Target: a volume per atom of 11.318 Å³ for Hf2TiCN2 (Imm2), within 0.020 Å³. The biaxial strain in the (001) plane is varied. Runs use r2SCAN in VASP 6.6.1. Runs are available only at 0, +0.75, +1.5 and +2.25 %.

Run 1 at 0 % gives 11.207 Å³. The value so far is too low. Since stretching a crystal usually gives it more volume, the next setting is +1.5 %. It gives 11.456 Å³. By a straight line through the last two results, the target lies near +0.67 %. So the next run is at +0.75 %. It gives 11.330 Å³. This meets the target of 11.318 Å³. No further runs.